Picking a crystal by its band gap among crystals of space group C2

Which of these 14 crystals of space group C2 has a band gap of 3.288 eV, within 0.100 eV? We calculate the band gap one candidate at a time with LDA in Quantum ESPRESSO. Before these calculations, the structures had been relaxed with PBE. Here is the mean atomic mass of every candidate, which we know beforehand.

| candidate | mean atomic mass (u) |
|---|---|
| Pb6Te3Se2S | 151.33 |
| TaNbN2 | 75.47 |
| MgSc3HfIn3O12 | 43.71 |
| Cd6Te3Se2S | 103.94 |
| Ge6Te3Se2S | 84.05 |
| VGaCu4Se8 | 71.90 |
| SnCO4 | 32.45 |
| SiGe3O8 | 31.16 |
| SiCO4 | 17.35 |
| LaYNb2O8 | 45.13 |
| GeCO4 | 24.77 |
| Li4NbSbO6 | 28.20 |
| ZnAg2SiSe4 | 78.14 |
| Sc2TaNbO8 | 40.98 |

Among crystals of space group C2, a higher mean atomic mass has mostly gone with a smaller band gap in earlier results. That guides which candidate we try.

We start with SiCO4: 6.062 eV. That is too high, so the next pick has a higher mean atomic mass: VGaCu4Se8, at 71.90 u. It gives 0.000 eV. The linear estimate from the last two results is a mean atomic mass of about 42.31 u. Of those left, Sc2TaNbO8 is nearest at 40.98 u: 3.279 eV. That is close enough to 3.288 eV. This crystal is the answer, and the search took three runs.